To find out at which pressure the lattice parameter a of YSc2Al2GaN6 (C2) equals 5.3497 Å within 0.0020 Å, a series of PET-OMat-S+D3(BJ) runs was made in UPET. Keep in mind that results exist only at 0, 2, 4 and 6 GPa.

We start at 0 GPa, which gives 5.3643 Å. The value so far is too high. Since pressure usually shortens the lattice parameters, the next setting to try is 2 GPa, which gives 5.3502 Å. This is close enough to the target of 5.3497 Å, and the search ends after two runs.